The biaxial strain in the (001) plane at which ZrNbN2 (P4/mmm) has a mean nearest-neighbour distance of 2.164 Å (tolerance 0.005 Å) is determined from a series of PET-OMat-S calculations with UPET. Calculations are available only at -4.5, -3, -1.5 and 0 %.

The first run, at 0 %, gives 2.257 Å. The result is too high. The next setting, −3 %, was taken on the side indicated by the fact that stretching a crystal usually moves its atoms apart. It gave 2.196 Å. The straight line through the previous two results meets the target at roughly −4.6 %, so the next run is at −4.5 %, the closest setting available. It gives 2.162 Å. This meets the target within the tolerance. No further runs were made.